Pressure and the density of Al4CuRh (P4/mmm)

The aim is to find the pressure at which the density of Al4CuRh (P4/mmm) reaches 4.987 g/cm³, within 0.020 g/cm³. This is determined by calculations with PBEsol in GPAW 26.7.0. Calculations can be carried out only at the following settings: 0, 2.5, 5 and 10 GPa.

The initial run is made at 5 GPa and gives 4.819 g/cm³.

At this stage the result was too low. It is known that pressure raises the density. Accordingly, the search moved to 10 GPa, where the calculated value was 4.991 g/cm³. This result lies within the tolerance, and the search ended.